Calculations with PBEsol in Quantum ESPRESSO 7.5 are used to find the thickness of a film with (11-20) faces at which the ionisation energy of AlIn3P4 (P3m1) comes to 5.401 eV, allowing a deviation of 0.020 eV. The available settings are restricted to 4.1, 6.1, 8.1 and 10.2 Å, and no intermediate values can be computed.

Starting at 8.1 Å, one obtains 5.508 eV. Being too high, this value calls for a second run, since the direction of change cannot be inferred from one result. At 6.1 Å the value is 5.567 eV.

Moving in the opposite direction, the next run is made at 10.2 Å. It gives 5.393 eV. This value lies within the tolerance, so no further runs are needed.